Finding the right pressure for a chosen entropy at 298 K in Ta (bcc)

The task is to find the pressure at which Ta (bcc) has an entropy at 298 K of 39.6 J/(K·mol of atoms), within 0.1 J/(K·mol of atoms), using PBEsol calculations in VASP. Not every setting is open to calculation. Runs can be carried out at 0, 4, 8, 12 and 16 GPa only.

A first calculation is made at 0 GPa. It returns 41.2 J/(K·mol of atoms). With the first run at a limit of the range and its value too high, the remaining candidates all lie on one side. Trying 4 GPa next gives 40.4 J/(K·mol of atoms). By a linear estimate from the last two runs, the target lies near 8.0 GPa. The run at 8 GPa, the nearest setting available, gives 39.6 J/(K·mol of atoms). With that, the target of 39.6 J/(K·mol of atoms) is met within the tolerance after three runs.

For reference, the following table collects each run from the account above, in the order it was done.

\begin{tabular}{lr}
\hline
pressure (GPa) & entropy at 298 K (J/(K·mol of atoms)) \\
\hline
0 & 41.2 \\
4 & 40.4 \\
8 & 39.6 \\
\hline
\end{tabular}